Among 10 crystals that contain tungsten, one with a maximum zone-centre phonon frequency without LO shift of 965.6 cm⁻¹ (within 30.0 cm⁻¹) is sought. Candidates are calculated one after the other with PET-MAD-S 1.6 in UPET 0.3.1. Earlier calculations provide volume per atom for all candidates, as summarised below.

```
candidate   structure  volume per atom (Å³)
W2MoN3          P-62m                10.104
TiWO5              Cc                11.379
TiW              Cmmm                16.123
W2SiB           P-6m2                13.022
TiWC2            Pmm2                10.537
Nb3W5           Im-3m                16.707
V2W2Si5Ge3         Pm                13.561
TiWO4          Pmn2_1                10.781
RbWP2F         P4/mmm                19.781
Ca2WMoO8          I-4                13.009
```

Since earlier results for crystals that contain tungsten show that a lower maximum zone-centre phonon frequency without LO shift is mostly found together with a larger volume per atom, the candidates were chosen accordingly.

A first calculation for Ca2WMoO8 yields 913.4 cm⁻¹. As the result is below the target, TiWO5 was chosen next for its smaller volume per atom (11.379 Å³). This gives 977.6 cm⁻¹. This crystal is thus the one that was sought, found after two runs.